The aim here is to find the share of Co replaced by Mn at which the formation energy of ZnCo3F8 (P2/m) comes to -1.9154 eV/atom, within 0.0300 eV/atom. Each step is a PBE calculation run in GPAW. Since calculations could be done at 0, 33.3, 66.7 and 100 % only, the question must be answered among these values.

At 66.7 %, the starting point, the result is -2.1286 eV/atom.

Too low so far. Since one run alone does not show which way to go, a second one follows at 100 %, yielding -2.2769 eV/atom.

Drawing a straight line through the last two results, we expect the target near 19 %. We therefore run at 33.3 %, the closest available setting, and obtain -1.9848 eV/atom.

That was in the right direction but fell short, so the next run is at 0 %, further along, which gives -1.8425 eV/atom.

The target of -1.9154 eV/atom lies between the results for 0 % and 33.3 %, which are neighbouring settings, but neither result is within the tolerance. The closer of the two is 33.3 %, at -1.9848 eV/atom. A straight line between them would reach the target at about 17 %.